### Searching crystals that contain tellurium for a given volume per atom

Of 11 crystals that contain tellurium, one is sought whose volume per atom is 25.53 Å³, within 0.30 Å³. Runs use PBEsol in the unnamed plane-wave code, one candidate after another. Below are the candidates and their already known mean atomic mass.

| candidate | mean atomic mass (u) |
|---|---|
| Sn4Te3Se (R3m) | 117.08 |
| Zn4CdTeSe4 (R3m) | 81.74 |
| CdPb4Te5 (I4/m) | 157.92 |
| GeSnTe2 (P4/mmm) | 111.63 |
| ZnCdTe2 (P-4m2) | 108.25 |
| Ta4FeTe4Se4 (F-43m) | 123.53 |
| GeTe (wurtzite) | 100.11 |
| HgSnPb2Te4 (I4/mmm) | 155.51 |
| Sc2Ag2TeSe3 (Fmm2) | 83.77 |
| Mg4TeS3 (Pm) | 40.12 |
| Ga2TeSe2 (I4_1md) | 85.00 |

In earlier results for crystals that contain tellurium, the volume per atom was mostly larger where the mean atomic mass was higher. This rule, limited to crystals that contain tellurium, informs the selection. For Zn4CdTeSe4, the first candidate, the volume per atom is 24.47 Å³. The result falls short. Choosing a higher mean atomic mass leads to GeTe (100.11 u), which gives 32.81 Å³. A straight line through the last two results puts the target at a mean atomic mass of about 84.07 u. Of those left, Sc2Ag2TeSe3 comes nearest (83.77 u) and gives 27.93 Å³. The search has come to an end with no match for 25.53 Å³. Judging by the results and the rule behind the search, the mean atomic mass ought to be between 81.74 u and 83.77 u. None of the untried candidates sits in that band. Of those tried, Zn4CdTeSe4 was nearest, with 24.47 Å³.